### Finding the share of In replaced by Al that gives In2PO5 (P-1) the bulk modulus I want

To find the share of In replaced by Al at which In2PO5 (P-1) has a bulk modulus of 103.60 GPa (within 2.00 GPa), I ran a series of SevenNet-l3i5+D3(BJ) calculations with SevenNet 0.13.0. The calculations can only be done at 25, 50, 75 and 100 %, not at values in between.

Starting at 25 %, the calculation yields 65.06 GPa.

The first run used the setting at the very end of the range, and its result was too low, so the search continued with the settings on the only side left, beginning with 75 %. It gave 104.79 GPa. That falls within the tolerance, so no further runs are needed.